**Search over thickness of a film with (010) faces for a target ionisation energy of Ga3InAs4 (Cm)**

The aim is an ionisation energy of 5.477 eV for Ga3InAs4 (Cm), within 0.020 eV, and the thickness of a film with (010) faces needed for it is determined by calculation (PBEsol, VASP). Calculations can be carried out only at the following settings: 4.1, 6.1, 8.2 and 10.2 Å.

A first run was made at 8.2 Å, giving 5.159 eV. As the value is too low and the direction could not yet be judged, a second run was carried out at 6.1 Å. A value of 5.293 eV was obtained. The next run was made further along, at 4.1 Å, because the last step had not gone far enough. It gave 5.465 eV. The value is accepted, since it falls within the tolerance of the target. The search ends after three runs.